# Which of the crystals of space group P3m1 that contain nitrogen has the required bulk modulus?

Worked exercise: from a list of 12 crystals of space group P3m1 that contain nitrogen, identify one with a bulk modulus of 248.21 GPa, give or take 6.00 GPa. The calculations use PET-OMAD-S in UPET and are done one by one. From earlier calculations, the volume per atom of each candidate is already known, as listed below.

```
candidate    volume per atom (Å³)
Ti2NbCN2                      9.9
TaVN                         11.7
Zr2NbCN2                     11.6
Ga2In4As3N3                  19.6
Al3GaPN3                     12.7
Ga3P2N                       17.0
GaB2PN2                       9.7
Al3In3P2N4                   16.0
Ta2Nb2CN                     13.5
ScAlN2                       12.3
Hf2NbCN2                     11.4
Al2Ga3InN6                   11.7
```

In earlier results for crystals of space group P3m1 that contain nitrogen, those with a larger volume per atom have mostly had a lower bulk modulus, so we choose candidates with this in mind.

Take Ga3P2N first. Its calculated bulk modulus is 96.14 GPa. The target has not been reached, and so the next choice is Ti2NbCN2, with a smaller volume per atom (9.9 Å³). This gives 263.56 GPa. Drawing a straight line through the two most recent results, we expect the target near a volume per atom of 10.6 Å³. The closest remaining candidate is Hf2NbCN2, at 11.4 Å³, which yields 257.47 GPa. The straight line through the last pair of results reaches the target at a volume per atom of about 13.7 Å³. We therefore take Ta2Nb2CN, whose volume per atom is 13.5 Å³, and find 227.07 GPa. Since the value is too low, we choose Al3GaPN3, with a smaller volume per atom of 12.7 Å³, and obtain 146.67 GPa. The value for Al3GaPN3 lies further from the target than before. The volume per atom is evidently not all that counts, and we proceed. To bring the value up, we move to TaVN, whose volume per atom of 11.7 Å³ is smaller. Its result is 247.48 GPa. With this result we have found the crystal sought, and the search ends.